The question here is at which biaxial strain in the (010) plane the band gap of SiGeSn2O8 (Cmmm) reaches 1.789 eV, within 0.020 eV. It is answered with WC calculations in GPAW. Before these calculations, each structure was relaxed with PBEsol. For this question the available runs cover -1.5, -1, -0.5 and 0 % only.

A first calculation at 0 % returns 1.399 eV. The opening run sat at the end of the available range and fell short of the target. Only one direction is left to try, so -0.5 % follows, with a result of 1.528 eV.

By a linear estimate from the last two runs, the target should lie near -1.51 %. Using the closest available setting, -1.5 %, gives 1.790 eV. This meets the target of 1.789 eV within the tolerance, and the search is complete.